Which biaxial strain in the (001) plane brings the minimum direct gap of Si3Ge3N8 (Cc) to 3.5 eV, within 0.1 eV, can be answered with LDA calculations in CP2K, and that is what was done here. The crystal structures were relaxed beforehand with PBE. The choice is restricted to -1.2, 0, +1.2 and +2.4 %, since those are the only settings at which runs can be made.

At +2.4 %, the first result is 2.9 eV.

The first run used the setting at the very end of the range, and its result was too low, so the search continued with the settings on the only side left, beginning with 0 %. It gave 3.5 eV.

That is within the tolerance of the target, so the search stops here.